## Adjustment of pressure to reach a specified density for YAlO3 (R-3)

For YAlO3 (R-3), the pressure yielding a density of 4.982 g/cm³ to within 0.020 g/cm³ is sought. AM05 calculations with SIESTA are used for this purpose. The accessible settings were limited to 0, 2, 4 and 8 GPa, and no intermediate values were considered.

At 0 GPa, a value of 4.825 g/cm³ is obtained.

Because pressure raises the density and the current value was too low, 4 GPa was chosen for the next run, giving 4.935 g/cm³.

The previous step brought the value closer to the target without reaching it. Continuing to 8 GPa gives 5.039 g/cm³.

No setting meets the tolerance. The neighbouring settings 4 GPa and 8 GPa give results either side of the target of 4.982 g/cm³, but neither lies close enough. The nearer is 4 GPa, with 4.935 g/cm³, and a straight line between the two results reaches 4.982 g/cm³ at about 5.8 GPa.